# Finding the biaxial strain in the (001) plane at which AlGa2BN4 (Pm) reaches a chosen minimum direct gap

The aim here is to find the biaxial strain in the (001) plane at which the minimum direct gap of AlGa2BN4 (Pm) reaches 2.456 eV, within 0.020 eV. This is done with calculations using PBE in GPAW 26.7.0. For the relaxation of the crystal structures, PBEsol was used, a different method from the one behind these values. Only a fixed set of settings is available for the runs, namely -3, -2, -1 and 0 %.

The search starts at 0 %, where the result is 2.602 eV.

Since the first result was too high and it came from the setting at the very end of the range, the search had to move in the only direction left. This led to -1 %, which gave 2.469 eV.

With this value inside the tolerance, the search is finished.